## Finding the thickness of a hydrogen-capped film with (110) faces that gives SiGe (zinc blende) the wanted band gap

The aim is to locate the thickness of a hydrogen-capped film with (110) faces for which SiGe (zinc blende) has a band gap of 0.91 eV, accurate to 0.04 eV, and Quantum ESPRESSO calculations at the PBEsol level serve this purpose. Because runs can be performed only at 3.9, 7.8, 11.7 and 15.7 Å, the discussion that follows is confined to these settings.

Starting at 7.8 Å, one obtains 1.14 eV. The result exceeds the target, but one run alone does not reveal which way to move, so a further calculation at 15.7 Å follows and gives 0.77 eV. The target lies between the results at 7.8 Å and 15.7 Å, so the next run is made at 11.7 Å, in between, and gives 0.88 eV. As this result falls within the tolerance around the target of 0.91 eV, the search stopped at this point.

For reference, the table below lists every run discussed so far, arranged in the sequence in which it was performed.

| thickness (Å) | band gap (eV) |
|---|---|
| 7.8 | 1.14 |
| 15.7 | 0.77 |
| 11.7 | 0.88 |